The share of Ti replaced by Si giving TiO2 (P4_2/mnm) an effective hole mass of 1.30 mₑ (within 0.07 mₑ) is sought. Each run uses vdW-DF2 in SIESTA. Input structures: relaxed with r2SCAN. Runs are available only at 0, 25, 50, 75 and 100 %.

At 50 %: 1.62 mₑ. High by more than the tolerance. Second point at 75 %: 1.50 mₑ. The last step helped but did not reach the target, so 100 % is next. It gives 1.32 mₑ. That meets the tolerance. No further runs needed.